This search looks for the biaxial strain in the (001) plane at which the density of AlGa3O6 (Cm) equals 5.332 g/cm³ within 0.008 g/cm³. Each run is a PBEsol calculation in VASP. Runs are possible at -0.75, 0, +0.75 and +1.5 %, and at no settings outside this list.

Starting at 0 %, I get 5.390 g/cm³. The value so far is too high. Since stretching a crystal usually lowers its density, I moved to +0.75 %, which gave 5.334 g/cm³. This result is close enough to the target of 5.332 g/cm³, and I end the search after two runs.